We searched among 9 phosphorus interstitials in crystals that contain phosphorus for one with a defect formation energy of 3.489 eV, within 0.070 eV, calculating the defect formation energy of one candidate at a time with PBEsol in VASP.

From earlier calculations, the maximum shift of a host atom was available for all candidates, as shown here.

| candidate | crystal structure | defect | max. shift of a host atom (Å) |
|---|---|---|---|
| Al3InP4 | P-43m | P interstitial, cell of 33 atoms | 1.0 |
| In2SbP | R3m | P interstitial, cell of 29 atoms | 1.6 |
| NiSi3P4 | I-42m | P interstitial, cell of 33 atoms | 1.0 |
| AgPS3 | C2/m | P interstitial, cell of 31 atoms | 1.4 |
| Al2Ga2Sb3P | Amm2 | P interstitial, cell of 33 atoms | 1.5 |
| Y2PCl3 | P4/mmm | P interstitial, cell of 25 atoms | 0.2 |
| Al2PN | P3m1 | P interstitial, −2% biaxial strain in the (0001) plane, cell of 37 atoms | 1.7 |
| Al3SbPN | Cm | P interstitial, cell of 37 atoms | 1.1 |
| Ga2AsP | R3m | P interstitial, cell of 33 atoms | 0.9 |

The choice was guided by earlier results for phosphorus interstitials in crystals that contain phosphorus: among them, a larger maximum shift of a host atom mostly came with a lower defect formation energy.

Starting with the P interstitial in Al2PN, we found a defect formation energy of 1.734 eV.

The last value fell short of the target, so the P interstitial in Ga2AsP, with its smaller maximum shift of a host atom of 0.9 Å, was calculated next, giving 3.491 eV.

With the value inside the tolerance around the target of 3.489 eV, this crystal was the answer, found after two runs.